**The lattice parameter a of ZnSiP2 (I-42d) as a function of share of P replaced by As**

At which share of P replaced by As does ZnSiP2 (I-42d) have a lattice parameter a of 5.3758 Å, within 0.0100 Å? Calculations with PBEsol in the unnamed code provide the answer. It is worth keeping in mind that the runs are limited to a fixed set of settings, namely 0, 25, 50, 75 and 100 %.

The first run, at 25 %, gives 5.4100 Å.

We are above the target, and with only one run the way forward is not clear. At 0 % the value is 5.3531 Å.

At this point the target of 5.3758 Å is bracketed by the neighbouring settings 0 % and 25 %, yet both results still miss the tolerance. The closest result belongs to 0 %, namely 5.3531 Å. If we join the two results by a straight line, it crosses the target at about 10 %.